The question is which of these 11 crystals of space group P-6m2 has a product of resistivity and mean free path of 14.3 ×10⁻¹⁶ Ω m², within 0.8 ×10⁻¹⁶ Ω m². The product of resistivity and mean free path is calculated with PBEsol in Quantum ESPRESSO 7.5, one candidate at a time.

Earlier calculations give the volume per atom for every candidate, listed below.

| candidate | volume per atom (Å³) |
|---|---|
| V2CN | 10.02 |
| Hf2TaN3 | 11.29 |
| TiWN2 | 9.74 |
| Ta2WCN2 | 10.62 |
| TaMoN2 | 10.27 |
| CoRu3 | 12.67 |
| IrRu3 | 13.49 |
| RhRu3 | 13.37 |
| NiIrRu2 | 12.92 |
| TiTa2CN2 | 10.51 |
| Ta2NbCN2 | 10.82 |

Earlier results for crystals of space group P-6m2 show that those with a larger volume per atom mostly have a smaller product of resistivity and mean free path. That guides the choice of the next candidate.

1. I started with TiWN2 and got a product of resistivity and mean free path of 34.6 ×10⁻¹⁶ Ω m².
2. To bring the value down, the next candidate has a larger volume per atom: NiIrRu2 (12.92 Å³). The result is 5.7 ×10⁻¹⁶ Ω m².
3. That is too low, so the next pick has a smaller volume per atom: Ta2NbCN2, with 10.82 Å³. It gives 13.8 ×10⁻¹⁶ Ω m².

With this result inside the tolerance, the search is complete after three runs.